Among 13 crystals of space group Imm2, which has a Fermi velocity of 3.132 ×10⁵ m/s, within 0.100 ×10⁵ m/s? We calculate the Fermi velocity for one candidate after another with PBE in FLEUR. All structures had been relaxed with PBEsol before these calculations were made.

For all candidates, the mean atomic mass is available beforehand:

```
candidate,mean atomic mass (u)
VWN2,65.70
CoNiRu,72.90
NbNiPt,115.56
NbWC2,75.19
NiPtMo,116.57
NbMoN2,54.22
HfTi3,80.52
VNiPt,101.57
ZrVN2,42.55
CoNiCu,60.39
TaWC2,97.20
NbWMo2,117.16
TaNbC2,74.47
```

Among crystals of space group Imm2, a higher mean atomic mass mostly goes with a higher Fermi velocity, according to earlier results. The search uses this rule. For VNiPt, the first candidate, the calculation gives 3.639 ×10⁵ m/s. This result is too high. A crystal with a lower mean atomic mass is tried next. That is TaWC2, with a mean atomic mass of 97.20 u. It gives 3.351 ×10⁵ m/s. The result exceeds the target. We therefore choose HfTi3, whose mean atomic mass is lower (80.52 u), and obtain 2.657 ×10⁵ m/s. After three runs, the interval for mean atomic mass has narrowed to 80.52 u to 97.20 u. This follows from the results and from the rule used to choose each candidate. Since no untried candidate lies in the interval, no further run is made. The closest value found was 3.351 ×10⁵ m/s, obtained for TaWC2.